The task is to find the share of Ba replaced by Sc that brings the lattice parameter a of BaSi2 (CdI2 type) to 4.03 Å, within 0.01 Å. Each run uses HISS in the unnamed plane-wave code. Runs are possible at 0, 11.11, 16.67 and 25 % only.

Starting at 25 %, the calculation gives 3.97 Å.

The first result, from a setting at the end of the range, lies below the target. The remaining settings all lie on one side, and the search picks 16.67 % from them. This run returns 3.99 Å.

A straight line through the last two runs reaches the target at about 0.0 %. The nearest available setting is 0 %, and it gives 4.03 Å.

This lies within the tolerance, so the search stops here.